Sought: the biaxial strain in the (0001) plane at which the volume per atom of W2TeSeS2 (P3m1) reaches 19.933 Å³, within 0.060 Å³. This is answered by calculations with r2SCAN+D3(BJ) in GPAW. The available settings are limited to -3, -2, -1 and 0 %.

The search begins at 0 %, which gives 20.114 Å³. The value so far is too high. Since stretching a crystal usually gives it more volume, -1 % was run next. It gave 19.792 Å³. -1 % and 0 % are neighbouring settings. The target of 19.933 Å³ lies between their results, but neither is within the tolerance. The closest is -1 %, with 19.792 Å³. Linear interpolation between the two results puts the target at about -0.6 %.